### Choice of biaxial strain in the (0001) plane for a target strain normal to the plane of CdHgS2 (R3m)

Target: a strain normal to the plane of 2.131 % for CdHgS2 (R3m), within 0.200 %. The biaxial strain in the (0001) plane is varied, and each run is calculated with PBE in VASP. Only the settings -2.4, -1.2, +1.2 and +2.4 % are accessible to the calculations.

A first run at +1.2 % gives -0.992 %.

The value so far is too low. Since a crystal that is stretched in a plane usually gets thinner across it, the next setting is -2.4 %, which gives 2.067 %. The result meets the target of 2.131 % within tolerance, so the search stops here, after two runs.